Finding the pressure that gives GaP (zinc blende) a chosen lattice parameter a

We want the pressure at which GaP (zinc blende) has a lattice parameter a of 5.3594 Å, give or take 0.0070 Å, and find it with LDA in GPAW. The runs are restricted to 0, 2, 4 and 8 GPa. No other settings can be used.

Starting at 8 GPa, the result is 5.3042 Å. So far the result is too low, and we know that pressure usually shortens the lattice parameters. That points to 2 GPa as the next setting. It gives 5.3982 Å. A straight line through the last two runs reaches the target at about 4.5 GPa. The nearest available setting is 4 GPa, which gives 5.3643 Å. That is close enough to the target of 5.3594 Å, and the search stops after three runs.